Finding the biaxial strain in the (11-20) plane that gives GaN (wurtzite) a chosen band gap

Our task is to find the biaxial strain in the (11-20) plane that brings the band gap of GaN (wurtzite) to 1.753 eV, within 0.020 eV. Each trial is a calculation with PBE, run in VASP 6.6.1. Not every setting can be computed. The runs are limited to -3, -1.5, 0, +1.5 and +3 %.

At 0 %, the starting point, the value comes out as 1.712 eV.

Too low. Since one run gives no direction, the next run is at -1.5 %, and it yields 1.819 eV.

The settings -1.5 % and 0 % are neighbours, and the target of 1.753 eV lies between their results. Neither result is within the tolerance, though. The closest is 0 %, with 1.712 eV. A straight line between the two results reaches the target at about -0.6 %.